## TiO2 (P2_1/c): choice of biaxial strain in the (001) plane for a target strain normal to the plane

Question: which biaxial strain in the (001) plane brings the strain normal to the plane of TiO2 (P2_1/c) to −0.83 %, within 0.10 %? Method: PBE in SIESTA. No setting other than -1.6, -0.8, +0.8 and +1.6 % is open for a run.

Starting at +0.8 % gives a value of −0.54 %. The value so far is too high. It is known that a crystal that is stretched in a plane usually gets thinner across it. The next setting is therefore +1.6 %. It gives −0.79 %. This is within the tolerance of the target. The search ends.